The aim is to find the pressure that brings the change in volume per atom of GePbB2C (Ima2) to -13.4 %, within a tolerance of 0.5 %. The calculations are carried out with MACE-MPA-0 in MACE. Calculations could be carried out only at the following settings: 3, 6, 9 and 12 GPa.

A first calculation was made at 6 GPa. It gave -10.0 %.

The value exceeds the target, and one run alone does not indicate the direction. A second run at 12 GPa gave -15.6 %.

A straight line through the last two runs reaches the target at about 9.6 GPa. The nearest available setting, 9 GPa, gave -13.1 %.

The result agrees with the target of -13.4 % within the tolerance, so no further runs are needed. The search took three runs.